We have 12 single layers. We look for one with an electron affinity of 3.603 eV, within 0.100 eV. Each candidate is calculated separately with r2SCAN+D3(BJ), using VASP 6.6.1. The structures used here come from an earlier relaxation with PBE+D3(BJ).

We already know the band gap of every candidate from earlier calculations. The values are as follows.

| candidate | band gap (eV) |
|---|---|
| Sb4Te3S3 | 0.8 |
| Na2SnH6O6 | 4.6 |
| Sn3Se2S4 | 1.3 |
| SnPb3I8 | 2.6 |
| ZnCdCl4 | 4.8 |
| InBiSe3 | 0.9 |
| PbI2 | 3.0 |
| SiP2 | 1.5 |
| GaGeTe | 1.2 |
| Ge2AsP | 1.9 |
| Sb2Te2S | 1.1 |
| PbO | 2.8 |

Among single layers, a larger band gap mostly goes with a smaller electron affinity. This is known from earlier results, and it guides our choice. For PbO, the first candidate, we get 2.131 eV. The result lies below the target. So we turn to Sb4Te3S3, which has a smaller band gap of 0.8 eV. Its value is 4.501 eV. The last two results define a straight line. On it, the target falls at a band gap of about 1.6 eV. SiP2 comes closest, with 1.5 eV, and gives 4.069 eV. By a linear estimate, the target needs a band gap of about 2.3 eV. The nearest crystal left is SnPb3I8, with 2.6 eV. Its value is 3.630 eV. This crystal meets the target of 3.603 eV. We stop after four runs.